# Pressure and the volume per atom of ZnSiN2 (R3m)

This section asks one question. What pressure gives ZnSiN2 (R3m) a volume per atom of 9.971 Å³, within 0.030 Å³? Runs with r2SCAN in the unnamed plane-wave code settle it. The available settings are 0, 5, 10 and 15 GPa. No others can be used.

At 0 GPa, the first run yields 10.453 Å³.

A value that is too high calls for a change of setting. Since pressure lowers the volume per atom, the change went toward 10 GPa. This gave 9.969 Å³.

The result lies within the tolerance. No further runs are needed.